### Selecting from crystals that contain indium by band gap

Which of 8 crystals that contain indium has a band gap of 1.6 eV, within 0.1 eV? The band gap is calculated for one candidate at a time with SCAN in VASP. Geometries come from an earlier relaxation with r2SCAN. Already available for all candidates is the mean atomic mass, listed here.

```
candidate         mean atomic mass (u)
InAlSb2 (P3m1)                      96
AlIn3N4 (Cm)                        53
Al3InAsP3 (Pmm2)                    45
In5SbAs4 (R3m)                     100
In2PTe (Imma)                       97
InGaZnO4 (R3m)                      45
GaIn3N4 (Pm)                        59
InNi2 (P6_3/mmc)                    77
```

Guiding the choice is a trend seen in earlier results for crystals that contain indium: a higher mean atomic mass mostly goes with a smaller band gap. For In2PTe, the first candidate, the result is 0.0 eV. Since the result is too low, the next candidate has a lower mean atomic mass. Al3InAsP3, with 45 u, gives 1.7 eV. This is the crystal that was looked for, and the search ends here.